## Screening point defects in crystals that contain lithium for a target maximum gap near the Fermi level

Which of 9 point defects in crystals that contain lithium has a maximum gap near the Fermi level of 1.04 eV, within 0.10 eV? The maximum gap near the Fermi level is calculated for one candidate at a time with PBEsol in SIESTA 5.4.2. Previous calculations give the following changes in volume per atom for the candidates.

```
candidate,crystal structure,defect,change in volume (%)
LiScBi2O7,C2,7.14% N,0.8
Li4NF,I4_1/a,"C-doped, cell of 48 atoms",1.6
LiMgP,P-62m,5.56% Te,2.2
KLiTe,P4/nmm,"As-doped, −1% biaxial strain in the (001) plane, cell of 24 atoms",-0.8
LiInTl2F6,Fm-3m,"Ge-doped, cell of 40 atoms",-0.1
Li2NbBiO6,R-3,"Ti-doped, cell of 40 atoms",-0.6
LiHS,Ama2,"Zn-doped, cell of 48 atoms",-2.3
SrLiIn3P4,P-43m,8.33% Cd,-0.1
Li2S,antifluorite,"Ni-doped, cell of 48 atoms",-1.1
```

Earlier results for point defects in crystals that contain lithium show that those with a larger change in volume per atom mostly have a smaller maximum gap near the Fermi level. This relation guides the choice of the next candidate.

SrLiIn3P4 with 8.33% Cd is calculated first. Its maximum gap near the Fermi level is 0.46 eV. Since the value falls short of the target, the next candidate has a smaller change in volume per atom. This is As-doped KLiTe (−0.8 %), which yields 2.11 eV. Being too high, the last result points to a larger change in volume per atom. Ti-doped Li2NbBiO6, with −0.6 %, is calculated next and gives 1.02 eV. This candidate satisfies the target within the tolerance, which completes the search after three runs.